Target: a minimum direct gap of 0.55 eV, within 0.01 eV, for InTlTe2 (I4/mcm). Setting varied: biaxial strain in the (100) plane. Method: LDA (VWN) in FLEUR. All calculations use structures previously relaxed with r2SCAN. Calculations are available only at -3, -2, -1 and 0 %.

Run one, at 0 %: 0.62 eV. An extreme setting was tried first and returned a value above the target. The search continues on the one side left, with -1 %, which gives 0.58 eV. A straight line through the two latest results meets the target near -1.7 %, so the next run uses -2 % and gives 0.55 eV. The value falls within the tolerance, and no further runs are needed.